### Search for a target bulk modulus among crystals that contain rubidium

Using PBEsol in VASP 6.6.1, I went through 16 crystals that contain rubidium one at a time to find one with a bulk modulus of 65.17 GPa, allowing 1.00 GPa. Values of volume per atom for all candidates were available from earlier calculations, as follows:

| candidate | volume per atom (Å³) |
|---|---|
| Rb3As (P6_3/mmc) | 41.84 |
| Rb2SeCl6 (Fm-3m) | 27.51 |
| Rb2O (antifluorite) | 25.07 |
| RbCl (P6_3/mmc) | 43.33 |
| RbICl2 (R-3m) | 32.42 |
| RbLi3I4 (Pm-3m) | 33.80 |
| RbClO4 (P4_2/nmc) | 17.43 |
| CsRb (CsCl type) | 96.34 |
| RbAlC2O6 (R-3) | 12.15 |
| RbAg3Br4 (Pm-3m) | 26.54 |
| Rb3KH4 (Pm-3m) | 25.11 |
| Rb3I2Br (P4/mmm) | 38.85 |
| RbCeSeO (Pmm2) | 30.47 |
| Rb2AlInSe4 (I-42m) | 28.55 |
| RbK2TaO8 (I-4) | 15.47 |
| Rb3KBr4 (Pm-3m) | 39.03 |

Earlier results for crystals that contain rubidium showed that those with a larger volume per atom mostly had a lower bulk modulus, so I used that to guide the choice.

The search began with Rb2O, for which I got 27.20 GPa. The result was below the target, so the next candidate needed a smaller volume per atom. I chose RbAlC2O6 (12.15 Å³), which gave 64.78 GPa. That matched the target of 65.17 GPa within the tolerance, which made this crystal the answer.